The goal is a bulk modulus of 317 GPa for TiN (rock salt), within 2 GPa, by adjusting the share of Ti replaced by V. The runs below were done with PBEsol in GPAW 26.7.0. Only the following settings can be run: 0, 25, 50, 75 and 100 %.

The first run, at 50 %, gives 328 GPa. That is too high, and from one run alone it is not clear which way to go, so a second run is made at 0 %. It gives 308 GPa.

From a straight line through the two most recent results, the target should be at about 22 %. The run at 25 %, as close as possible to that, gives 316 GPa. This result is close enough to 317 GPa, and the search ends after three runs.